The density of states near the Fermi level of Fe (bcc) depends on the thickness of a film with (110) faces. We look for the thickness of a film with (110) faces that gives 1.034 states/eV per atom, within 0.008 states/eV per atom. For this we run optB88-vdW calculations in SIESTA 5.4.2. The crystal structures were relaxed beforehand with PBE. The runs are limited to 4, 10, 16 and 22 Å.

The first setting tried is 16 Å. It yields 1.050 states/eV per atom. The value is too high. To find the direction, we try 4 Å. This gives 1.181 states/eV per atom. The result drifted from the target. So we turn around and run at 22 Å. It gives 1.029 states/eV per atom. This result matches 1.034 states/eV per atom within the tolerance. So the search is complete.

Every run from this section appears in the following table. The rows follow the order of the runs.

| thickness (Å) | DOS within 0.2 eV of the Fermi level (states/eV per atom) |
|---|---|
| 16 | 1.050 |
| 4 | 1.181 |
| 22 | 1.029 |